How a crystal with a target elastic constant C44 is picked out from crystals of three elements

The question is which of 11 crystals of three elements has an elastic constant C44 of 51.91 GPa, within 3.00 GPa. It is answered by calculating the elastic constant C44 of the candidates one by one, with r2SCAN in GPAW 26.7.0. Before the search is started, the known values of volume per atom for the candidates are listed, taken from earlier calculations.

| candidate | volume per atom (Å³) |
|---|---|
| HgZnTe2 (P3m1) | 31.760 |
| CsCdBr3 (cubic perovskite) | 34.045 |
| AlIn2P3 (I-4m2) | 23.817 |
| Al2SbAs (P3m1) | 26.092 |
| Cs2PtI6 (Fm-3m) | 43.137 |
| Ca3AsBr3 (Pm-3m) | 29.758 |
| AlGaCu (half-Heusler) | 15.690 |
| HfTaC2 (P4/mmm) | 11.768 |
| Cs2PtCl6 (Fm-3m) | 30.288 |
| KPbBr3 (cubic perovskite) | 41.388 |
| TiOsTe (half-Heusler) | 19.129 |

The choice of candidates can be guided by earlier results for crystals of three elements. In those, the elastic constant C44 was mostly lower when the volume per atom was larger.

The calculation is first made for Cs2PtCl6, giving 8.70 GPa.

The result lies below the target. For this reason Al2SbAs is taken next, as its volume per atom is smaller (26.092 Å³). A value of 29.54 GPa is obtained.

If a straight line is drawn through the last two results, the target is expected at a volume per atom of about 21.588 Å³. The closest candidate left is AlIn2P3 (23.817 Å³), for which 51.02 GPa is obtained.

The target, 51.91 GPa, is met within the tolerance, so the search ends with this crystal after three runs.